This section describes a search among 14 crystals that contain oxygen for one whose elastic constant C13 equals 224 GPa, within 4 GPa. Each candidate is calculated individually with WC in SIESTA.

The table below lists the previously calculated volume per atom for each of the candidates.

| candidate | structure | volume per atom (Å³) |
|---|---|---|
| Ba2ZrPbO6 | P4/mmm | 15.33 |
| Sn2SeO3 | R-3m | 17.32 |
| Sr3ZrTi2O9 | P-3m1 | 12.57 |
| Sr2TiO4 | I4/mmm | 13.47 |
| CaFeO2 | P4/mmm | 11.46 |
| SnO2 | P4_2/mnm | 12.44 |
| ScGaO3 | R-3c | 11.51 |
| CaCdO2 | P4/mmm | 14.33 |
| ZnO | P4_2/mnm | 12.35 |
| TiPb2O4 | I4/mmm | 13.96 |
| AlInCu2O4 | P-3m1 | 11.93 |
| SrSb2O6 | P-31m | 14.84 |
| MgHgO2 | R-3m | 13.42 |
| RuO2 | rutile | 10.38 |

For crystals that contain oxygen, previous results indicate that the elastic constant C13 is mostly lower where the volume per atom is larger. The next candidate is chosen on this basis.

Sr2TiO4 is taken as the first candidate. The calculated elastic constant C13 is 83 GPa. Since the result falls short of the target, the next candidate should have a smaller volume per atom. RuO2, at 10.38 Å³, is selected and yields 222 GPa. This is the crystal that was sought, and the search concludes here.